In this example, runs with PET-OMAD-S in UPET are made at different settings of share of Mg replaced by Hf until the Poisson's ratio of MgB2 (P6/mmm) lies within 0.0020 of 0.1675. Runs can be carried out at 0, 33.3, 66.7 and 100 %, and at no other setting.

Starting at 0 %, the calculation gives 0.1849. An extreme setting was used first, and the value it produced is above the target. Because no setting lies further out, the search proceeds inward to 33.3 %, which gives 0.1688. The result lies within the tolerance of the target value, and the search stops after two runs.